### The strain along [010] under uniaxial stress required for a given uniaxial stress of TiO2 (C2/m)

For TiO2 (C2/m), the strain along [010] under uniaxial stress is sought at which the uniaxial stress equals −3.0 GPa, within 0.4 GPa. Calculations with PBEsol, carried out in VASP, provide the answer. Calculations can be performed only at the following settings: -1.5, -0.75, +0.75 and +1.5 %.

The search begins at −0.75 %, where the value obtained is −1.8 GPa.

The value obtained so far is too high. Since more stretching needs more tensile stress, the next run is made at −1.5 %, which gives −3.7 GPa. Between the adjacent settings −1.5 % and −0.75 % the result passes the target of −3.0 GPa, yet neither falls within the tolerance. Interpolating linearly gives about −1.22 % as the point where the target would be reached. Of the two, −1.5 % comes closest, at −3.7 GPa.